Density of Zr2Ga (I4/mcm) as a function of share of Zr replaced by Hf

The question here is at which share of Zr replaced by Hf the density of Zr2Ga (I4/mcm) comes within 0.30 g/cm³ of 6.94 g/cm³. I answered it with r2SCAN calculations in VASP 6.6.1. I can only run the calculation at the following settings: 0, 25, 50, 75 and 100 %.

The first run, at 75 %, gives 10.77 g/cm³. This is above the target. To learn which way to go, I made a second run at 100 % and obtained 12.12 g/cm³.

Taking the last two runs and joining them by a straight line gives about 4 % for the target. Running 0 %, the closest available, gives 6.86 g/cm³. This is within the tolerance, so I ended the search here.